## The mean nearest-neighbour distance of crystals of space group P4/mmm that contain bromine and the search for a wanted value

The aim of this search is to find which of 11 crystals of space group P4/mmm that contain bromine has a mean nearest-neighbour distance of 3.0316 Å, within 0.0200 Å. The mean nearest-neighbour distance is calculated with PBEsol in GPAW 26.7.0 for one candidate at a time.

The known values of the mean atomic mass for the candidates are collected in the following table.

| candidate | mean atomic mass (u) |
|---|---|
| Cs2CuAsBr6 | 88.4 |
| KGeI2Br | 89.1 |
| Tl2PBr | 129.9 |
| Cs2Sn2IBr4Cl | 98.5 |
| Cs2LiInBr6 | 86.7 |
| Mg2PbPBr3 | 75.2 |
| Mg2SnPBr3 | 62.6 |
| CsScBr2Cl | 74.6 |
| Cs4LiFeBr8 | 88.1 |
| Cs2BrF | 91.2 |
| Cs2LiSbBr6 | 87.4 |

The choice was guided by a trend seen in earlier results for crystals of space group P4/mmm that contain bromine, namely that a higher mean atomic mass mostly comes with a larger mean nearest-neighbour distance.

For Cs2LiSbBr6, the first candidate, the mean nearest-neighbour distance is 2.9089 Å.

Since the result lies below the target, the next candidate should have a higher mean atomic mass. This is Cs2BrF, with 91.2 u, and its calculation gives 3.3932 Å.

As this is above the target, the next candidate is Cs2CuAsBr6, whose mean atomic mass of 88.4 u is lower. Its calculation yields 2.8346 Å.

As this is below the target, the next candidate is KGeI2Br, whose mean atomic mass of 89.1 u is higher. Its calculation yields 3.0361 Å.

With this result the search is complete: this crystal is the one that was looked for, and it took four runs to find it.